Which of 14 crystals of space group R-3m has a band gap of 3.743 eV, within 0.100 eV? We calculated the band gap one candidate at a time with mBJ in VASP. The geometries used here come from earlier relaxations with HSE06. The table gives the known mean atomic mass of every candidate.

```
candidate  mean atomic mass (u)
ZnCN2                        26
Ga4C3                        45
MgZn3C4N8                    24
MgCN2                        16
AlCuO2                       31
AlAgO2                       42
AlAgSe2                      73
LaAgO2                       70
Mg3ZnC4N8                    19
GaAgO2                       52
LiScO2                       21
ScAuO2                       68
CuScO2                       35
ScAgO2                       46
```

For crystals of space group R-3m, earlier results show a smaller band gap mostly where the mean atomic mass is higher, so this trend guides the search.

We started with MgCN2, which gives 5.168 eV. The result exceeds the target, so the next choice was CuScO2, with its higher mean atomic mass of 35 u. It gives 2.365 eV. Joining the last two results by a straight line suggests a mean atomic mass of roughly 26 u. The closest remaining candidate is ZnCN2, at 26 u, which yields 3.697 eV. That is close enough to the target, 3.743 eV, and the search ends with this crystal after three runs.